A screen of crystals with the half-Heusler structure by maximum zone-centre phonon frequency without LO shift

In this part we want to find which of 10 crystals with the half-Heusler structure has a maximum zone-centre phonon frequency without LO shift of 315.51 cm⁻¹, within 7.00 cm⁻¹. The maximum zone-centre phonon frequency without LO shift is calculated for one candidate at a time with PBEsol in GPAW 26.7.0.

We already have the mean atomic mass for all candidates. It is given in the following table.

| candidate | mean atomic mass (u) |
|---|---|
| InAgAu | 139.9 |
| RuMoSi | 75.0 |
| HfPtGe | 148.7 |
| YPtBi | 164.3 |
| VIrSi | 90.4 |
| CdAuSb | 143.7 |
| TaPtSi | 134.7 |
| HfWSi | 130.1 |
| YAlAu | 104.3 |
| LiGaC | 29.6 |

Our choice was guided by earlier results for crystals with the half-Heusler structure, where those with a higher mean atomic mass mostly have a lower maximum zone-centre phonon frequency without LO shift.

1. For YAlAu, our first candidate, we get a maximum zone-centre phonon frequency without LO shift of 214.75 cm⁻¹.
2. The value is below the target, so we picked RuMoSi, which has a lower mean atomic mass (75.0 u). Its result is 316.81 cm⁻¹.

This matches 315.51 cm⁻¹ within the tolerance, so the search is over.